We look for the pressure that brings the density of Hf3Nb3C4 (P3m1) to 10.313 g/cm³, with a tolerance of 0.020 g/cm³. Each run uses MACE-MPA-0 in MACE. For this task, you pick your runs from 0, 2.5, 5 and 7.5 GPa and from nothing else.

The search begins at 0 GPa, which gives 9.996 g/cm³. The current value is too low. From physics we know that pressure raises the density, so 5 GPa is the sensible next choice. It yields 10.248 g/cm³.

The last step went the right way but not far enough, so the next run goes further, to 7.5 GPa. It gives 10.364 g/cm³. None of the available settings works. The results for 5 GPa and 7.5 GPa enclose the target of 10.313 g/cm³, and both lie outside the tolerance. Of the two, 7.5 GPa comes closest with 10.364 g/cm³. A linear estimate places the target at about 6.4 GPa.